Thickness of a film with (10-10) faces as a handle on the minimum direct gap of MgTe (NiAs type)

Which thickness of a film with (10-10) faces gives MgTe (NiAs type) a minimum direct gap of 1.505 eV, within 0.030 eV? Calculations with PBE in the unnamed code will tell us. Before guessing, remember that the setting can only be 7.3, 11, 14.7 and 18.3 Å, because those are the runs we are able to do.

Starting with 11 Å, the result is 1.609 eV.

That's too high, and from one run we can't tell which way to move, so the next run is at 14.7 Å. It gives 1.504 eV. Close enough to 1.505 eV, and the search ends after two runs.